## Finding the pressure that gives CdSiN2 (R3m) a chosen lattice parameter c

For CdSiN2 (R3m), we search for the pressure that gives a lattice parameter c of 17.03 Å within 0.02 Å. The calculations use PBE+D3 in CP2K 2026.2. The available settings are 0, 4, 8 and 16 GPa, and no others.

The search begins at 0 GPa, where the result is 17.34 Å. So far the result is too high, and pressure usually shortens the lattice parameters. The search therefore continues with 8 GPa and obtains 17.17 Å. A linear estimate from the last two runs places the target near 14.6 GPa. We run at 16 GPa, the closest setting available, and obtain 17.03 Å. With this value inside the tolerance, no further run is needed.

The runs described so far appear in the following table in the order of their completion.

```
pressure (GPa)  c (Å)
0               17.34
8               17.17
16              17.03
```